The goal is the biaxial strain in the (001) plane at which In4AsP3 (Cm) has a band gap of 0.748 eV, to within 0.009 eV. Each run uses rSCAN in VASP 6.6.1. Calculations can be done for 0, +0.5, +1 and +1.5 % and for no other setting.

Start at 0 %. This gives 0.793 eV.
The result is too high, and the first run sat at the edge of the range. So only one direction is left. Running +1 % gives 0.688 eV.
By a linear estimate, the target lies at about +0.43 %. The closest available setting is +0.5 %, and it gives 0.752 eV.
This meets the target, 0.748 eV, within the tolerance. The search took three runs.